# Crystals that contain nitrogen screened by Young's modulus

Among 11 crystals that contain nitrogen, one with a Young's modulus of 300.45 GPa, within 10.00 GPa, was sought. Each candidate was calculated in turn with MACE-MPA-0 in MACE.

Before the search, the formation energy of each candidate was already known from earlier calculations:

```
candidate    structure  formation energy (eV/atom)
Hf5WN6          P4/mmm                      -1.524
InBAsN            P3m1                      -0.036
VFe3N           P4/mmm                      -0.193
In6P5N            P31m                      -0.146
Sc4Al3N7          Immm                      -1.575
Ti2TaWN4          P3m1                      -1.088
Al2Ga4SbPN4         Cm                      -0.395
Y5GaN6           P-6m2                      -1.364
ZrCrN2          P4/mmm                      -1.010
In5As2P2N          R3m                      -0.073
Zr2CrN3         I4/mmm                      -1.269
```

The choice of the next candidate was guided by earlier results for crystals that contain nitrogen: in these, a higher formation energy was mostly found together with a lower Young's modulus.

The first calculation, for In6P5N, gave a Young's modulus of 74.09 GPa. Being too low, this pointed to a crystal with a lower formation energy. The choice was Y5GaN6, with -1.364 eV/atom, and it gave 127.13 GPa. The value fell short of the target, so the search moved to a lower formation energy, taking Sc4Al3N7 (-1.575 eV/atom). It gave 344.30 GPa. A linear estimate from the last two results placed the target near a formation energy of -1.532 eV/atom. The closest remaining candidate was Hf5WN6, at -1.524 eV/atom, which gave 305.24 GPa. This crystal satisfied the target within the tolerance, and no further candidates were checked.